Finding the biaxial strain in the (001) plane that gives Co2NiS4 (spinel) a target volume per atom

I searched for the biaxial strain in the (001) plane at which the volume per atom of Co2NiS4 (spinel) comes to 14.11 Å³, with a tolerance of 0.02 Å³, running PBEsol in VASP 6.6.1. Runs are only possible at -0.75, 0, +0.75 and +1.5 %, so I'll stick to those.

First I tried -0.75 %. That gives 13.77 Å³. The current value is too low. I went to +0.75 % because stretching a crystal usually gives it more volume, and that run returned 14.00 Å³. Fitting a straight line to the last two points puts the target near +1.47 %, so I ran the closest available setting, +1.5 %, and got 14.12 Å³. That meets the target within the tolerance, after three runs.